**Setting the volume per atom of Cu3Sn (Pmmn) through the strain along [001] under uniaxial stress**

The question is at which strain along [001] under uniaxial stress the volume per atom of Cu3Sn (Pmmn) reaches 13.78 Å³, within 0.01 Å³. It is answered by calculations with PBEsol in GPAW. At settings other than -3, -2, -1 and 0 %, no runs could be done.

A first run is made at -2 %. It gives 13.81 Å³. The current result is too high, and stretching a crystal usually gives it more volume. This fixes the side on which the next setting is chosen. At -3 % the calculation gives 13.79 Å³. The result therefore agrees with the target of 13.78 Å³ within the tolerance, and no further run is needed.